Finding a given density among crystals of two elements

The target is a density of 8.7 g/cm³, within 0.5 g/cm³, among 12 crystals of two elements. Each candidate's density is calculated in turn with PBE in the unnamed code.

The table gives the known mean atomic mass of each candidate.

```
candidate,mean atomic mass (u)
LiBe2 (CdI2 type),8.32
Y2F (Pn-3m),65.60
In3Sb (Im-3m),116.55
KH2 (R-3m),13.70
Mg5Te (P6/mmm),41.52
Ag2As (R-3m),96.89
IrMo2 (cubic Laves),128.04
Mo3Bi (Cu3Au type),124.21
CrW3 (Cu3Au type),150.88
W4Sn (F-43m),170.81
KAg (Imma),73.48
Ge3N4 (P6_3/m),39.13
```

Among crystals of two elements, a higher mean atomic mass has mostly gone with a higher density in earlier results. That guided the choice here. The search begins with Mo3Bi, whose density is 11.6 g/cm³. Above the target. Ag2As has a lower mean atomic mass, 96.89 u, and gives 8.7 g/cm³. That meets the target of 8.7 g/cm³, and the search stops after two runs.